**Finding the pressure at which AlSb (R-3m) reaches a chosen Fermi velocity**

In this exercise we ask at which pressure the Fermi velocity of AlSb (R-3m) reaches 13.8 ×10⁵ m/s, within 0.1 ×10⁵ m/s. We answer the question with PBEsol calculations in VASP 6.6.1. Only 0, 2, 4 and 8 GPa are available as settings for the runs, and any answer must be chosen from among them.

We begin with a run at 4 GPa, which gives 14.1 ×10⁵ m/s. This is too high, and from a single run we cannot tell which way to go, so we make a second run at 8 GPa. It gives 14.7 ×10⁵ m/s. If we draw a straight line through the two most recent results, it meets the target near 2.0 GPa. We therefore run at 2 GPa, the closest setting we can use, and get 13.8 ×10⁵ m/s. The result is within the accepted tolerance, so we can stop.

The following table gathers the runs just described, keeping the order in which they were done.

| pressure (GPa) | mean Fermi velocity (×10⁵ m/s) |
|---|---|
| 4 | 14.1 |
| 8 | 14.7 |
| 2 | 13.8 |